# Tuning the change in volume per atom of Co2NiSi6 (P-3m1) by pressure

To establish the pressure at which the change in volume per atom of Co2NiSi6 (P-3m1) equaled -2.6 % to within 0.3 %, a series of SevenNet-0 calculations was run in SevenNet. Only the settings 4, 8, 12 and 16 GPa were available for the calculations.

We started at 16 GPa and obtained -7.8 %. An extreme setting was used first, and its result was too low. This left settings on one side only. Of these, 12 GPa was calculated next, with a result of -6.3 %. A linear estimate based on the last two runs gave about 2.1 GPa, and the next calculation was made at the nearest setting, 4 GPa. It gave -2.5 %. This met the target of -2.6 % within the tolerance, completing the search after three runs.